Search over biaxial strain in the (100) plane for a target volume per atom of HfTi3O8 (Cm)

The aim is to find the biaxial strain in the (100) plane at which HfTi3O8 (Cm) has a volume per atom of 12.67 Å³, within 0.01 Å³. Each run is a PBE calculation in VASP. Only the settings -1.5, -1, -0.5 and 0 % are available for runs.

Run 1, at 0 %: 12.84 Å³.

The search moves to -0.5 %, because the value is too high and stretching a crystal usually gives it more volume. At -0.5 % the result is 12.78 Å³.

From the last two runs, a linear estimate gives roughly -1.42 %. The closest setting that can be used is -1.5 %. It yields 12.65 Å³.

Next is -1 %, between -1.5 % and -0.5 %, whose results enclose the target. It gives 12.71 Å³.

Between the neighbouring settings -1.5 % and -1 % the result passes through 12.67 Å³, yet neither is within tolerance. The nearer of the two is -1.5 %, giving 12.65 Å³. The linear estimate for the target is about -1.33 %.